The task: among 11 crystals that contain copper, find one whose density is 5.445 g/cm³, within 0.200 g/cm³. We run r2SCAN in GPAW for one crystal at a time. Here is the mean atomic mass of each candidate. These values are already known.

```
candidate              mean atomic mass (u)
AlCuPt (half-Heusler)                  95.2
Cu5Mo (P6_322)                         68.9
CuH4Cl2O2 (C2/m)                       18.9
Cu2Ag (P-3m1)                          78.3
AlCuSe2 (I-42d)                        62.1
ZnBeGaCuS4 (I-4)                       42.0
CuSe (zinc blende)                     71.3
Cu3Sb2P4 (P-43m)                       62.0
GaCu2 (I4/mmm)                         65.6
Cu2Ru (antifluorite)                   76.1
Cu3S4 (Fd-3m)                          45.6
```

We can lean on earlier results for crystals that contain copper. In those, crystals with a higher mean atomic mass mostly had a higher density. The choice follows this trend.

First up is AlCuSe2, with a density of 4.749 g/cm³.

That is too low. So next we pick a crystal with a higher mean atomic mass: Cu5Mo, at 68.9 u. It gives 9.220 g/cm³.

The result is too high. We move to a lower mean atomic mass and take GaCu2 (65.6 u). It gives 8.622 g/cm³.

After three runs, the search stops here without a match. The results so far, read together with the rule that guided the search, put the wanted mean atomic mass between 62.1 u and 65.6 u. None of the untried candidates falls in that range. The closest result was for AlCuSe2, at 4.749 g/cm³.